At which biaxial strain in the (0001) plane does the band gap of InAlN2 (P3m1) reach 1.904 eV, within 0.005 eV? To answer this I ran calculations with HSEsol in VASP 6.6.1. For the structures themselves, I relied on an earlier relaxation with PBE. As it stands, we can compute results at -2, -1, 0, +1 and +2 % and at no other settings.

The calculation at -1 %, the first of the series, gave 1.868 eV. Since the value was too low and the direction was not yet known, I made a second run at +1 %, obtaining 1.919 eV. A linear estimate based on the last two runs gives about +0.4 %, so I took the nearest available setting, 0 %. It gave 1.901 eV. With this result the target is met within the tolerance, after three runs.